The aim was a mean nearest-neighbour distance of 2.5179 Å for SiGe3Sn2 (P3m1), within 0.0020 Å, by adjusting the biaxial strain in the (0001) plane. All runs were PBEsol calculations in GPAW. We can run at -1, 0, +1 and +2 %, but not at anything in between or beyond those.

A first calculation at +1 % came out at 2.5303 Å.

So far the value had come out too high. As stretching a crystal usually moves its atoms apart, the sensible next step was 0 %, and that run gave 2.5191 Å.

That falls within the tolerance, so no further runs were needed.